### Search over biaxial strain in the plane normal to [001] for a prescribed band gap of Bi2Te2Se (R-3m)

At which biaxial strain in the plane normal to [001] does the band gap of Bi2Te2Se (R-3m) come to 0.72 eV within 0.03 eV? This was determined from a series of r2SCAN+rVV10 calculations performed with the unnamed code. Runs are available at -4.8, 0, +1.22, +3.47 and +3.89 % and at no other settings.

The initial setting of 0 % results in 0.51 eV. Since the first value is below the target and its dependence on the setting is not yet known, a second run at +1.22 % was made. The result is 0.39 eV. The previous step increased the deviation from the target. The next setting, -4.8 %, lies on the opposite side and gives 0.71 eV. With the target of 0.72 eV now matched within the tolerance, the search ends after three runs.